You wanted to know at which pressure CoNiAsP (Pmm2) has a lattice parameter c of 5.939 Å, to within 0.008 Å. I ran r2SCAN in VASP 6.6.1 at several settings to find out. The setup allows runs at 0, 4, 8 and 16 GPa, but not at any other setting.

First I tried 8 GPa and got 5.905 Å. With the current value too low, and given that pressure usually shortens the lattice parameters, the sensible next step was 4 GPa. It produced 5.945 Å.

With that, the target of 5.939 Å is met within the tolerance, and the search is done. An interpolation between the runs places exactly 5.939 Å at about 4.60 GPa.